The shear strain between [110] and [001] is sought at which the mean nearest-neighbour distance of K2ZrWO6 (P4/mmm) comes to 2.1278 Å, within 0.0005 Å. The mean nearest-neighbour distance is calculated with r2SCAN in VASP. Only the settings 0, +1.5, +3 and +4.5 % are available for calculation.

First run, at 0 %: 2.1319 Å. Since the first run already sat at an end of the range and came out too high, every remaining candidate lies on one side of it. Next: +1.5 %. Result: 2.1291 Å. The step helped but fell short. Going further, to +3 %, gives 2.1264 Å. Between +1.5 % and +3 % there is no further setting, and the target of 2.1278 Å lies between their results. Neither result is within the tolerance. The best available is +1.5 %, which gives 2.1291 Å. Interpolating linearly gives an estimate of about +2.2 % for the target.